## Tuning the volume per atom of Nb2AlC (P6_3/mmc) by strain along [0001] under uniaxial stress

For Nb2AlC (P6_3/mmc), the strain along [0001] under uniaxial stress is varied until the volume per atom comes within 0.010 Å³ of 14.896 Å³, with each setting calculated in VASP 6.6.1 at the PBE level. The available settings are limited to 0, +1.2, +2.4 and +3.6 %, and no runs are possible at other values.

The first run is made at 0 % and gives 14.647 Å³. The next setting is +1.2 %, since the value so far is too low and stretching a crystal usually gives it more volume. The run with +1.2 % returns 14.724 Å³.

A straight line through the last two runs reaches the target at about +3.9 %. The nearest available setting, +3.6 %, is used next and gives 14.896 Å³. The search therefore ends, the target of 14.896 Å³ having been reached within the tolerance after three runs.